Finding the biaxial strain in the (001) plane that gives SrSe (rock salt) a wanted volume per atom

The task: find the biaxial strain in the (001) plane at which SrSe (rock salt) has a volume per atom of 29.69 Å³, to within 0.20 Å³. Each run is an r2SCAN calculation in GPAW 26.7.0. Keep in mind that runs can be done at -3, -1.5, 0, +1.5 and +3 % and nowhere in between.

Start with 0 %: the result is 30.92 Å³. Because stretching a crystal usually gives it more volume, a value that is too high points to -1.5 %. That run gives 30.14 Å³. Draw a straight line through the last two results: it hits the target near -2.4 %. The nearest setting we can use is -3 %, and it gives 29.37 Å³. Here the search ends without a match. The results for -3 % and -1.5 % bracket 29.69 Å³, but neither is close enough. The best available is -3 %, giving 29.37 Å³. Straight-line interpolation puts the target at about -2.4 %.